Candidates for a given volume per atom among crystals that contain sulfur

It is to be found which of 13 crystals that contain sulfur reaches a volume per atom of 25.8 Å³ to within 0.4 Å³. For this, WC calculations in SIESTA 5.4.2 are run on one candidate at a time. For all candidates, the mean atomic mass is known in advance. The values are given in the following table.

\begin{tabular}{lr}
\hline
candidate & mean atomic mass (u) \\
\hline
SnPb3S4 (Pmm2) & 108.6 \\
Ga2S3 (Cc) & 47.1 \\
Cd4SeS3 (P-43m) & 78.1 \\
Mg3Hg2SeS4 (R3m) & 68.1 \\
NbSO (Cmmm) & 47.0 \\
CuCSN (R3m) & 30.4 \\
MgCdS2 (P3m1) & 50.2 \\
Zr2HfTiS4O4 (C2) & 50.1 \\
MgS3 (P-42\_1m) & 30.1 \\
ZnAg2SnS4 (I-4) & 66.0 \\
HfTi3S4O4 (Cmmm) & 42.9 \\
Na6S5O (P3) & 26.2 \\
AlInS3 (R-3) & 47.6 \\
\hline
\end{tabular}

For crystals that contain sulfur, it is known from earlier results that a higher mean atomic mass mostly goes with a larger volume per atom. Candidates are chosen with this in mind. A first calculation was made for NbSO, giving 15.3 Å³. To bring the result up, a candidate with a higher mean atomic mass is needed. The next calculation is for SnPb3S4, with a mean atomic mass of 108.6 u, and gives 25.7 Å³. The result matches the target, 25.8 Å³, and this crystal is accepted. The search is completed after two runs.